Calculations with PBEsol in Quantum ESPRESSO 7.5 were used to find the biaxial strain in the (0001) plane at which ScInN2 (R3m) attains a transverse speed of sound of 2.86 km/s, within 0.01 km/s. The settings available for the runs are limited to -1.6, -0.8, 0, +0.8 and +1.6 %.

The calculation at 0 %, the first of the series, gave 2.95 km/s. The result exceeds the target. Since one run cannot indicate the direction, a further run was made at +1.6 %, which yielded 3.02 km/s. A linear estimate from the last two runs places the target near −2.06 %. The run was made at −1.6 %, the closest setting available, and gave 2.86 km/s. This result is within the tolerance, so the search was concluded.